Searching over the biaxial strain in the (0001) plane for a chosen volume per atom of MgH2O2 (P-3m1)

At what biaxial strain in the (0001) plane does MgH2O2 (P-3m1) get a volume per atom of 8.101 Å³, within 0.020 Å³? Calculations with r2SCAN+rVV10 in VASP 6.6.1 answer that. Keep in mind that calculations could only be done for 0, +1, +2 and +3 %.

A first run at 0 % yields 7.733 Å³.

Here the physics helps: stretching a crystal usually gives it more volume. With the current value too low, the search moves to +1 %, giving 7.856 Å³.

Linearly, the last two runs point to about +3.0 %. I used +3 %, the nearest setting, and got 8.102 Å³.

With that, the target is met within tolerance and no further runs are needed.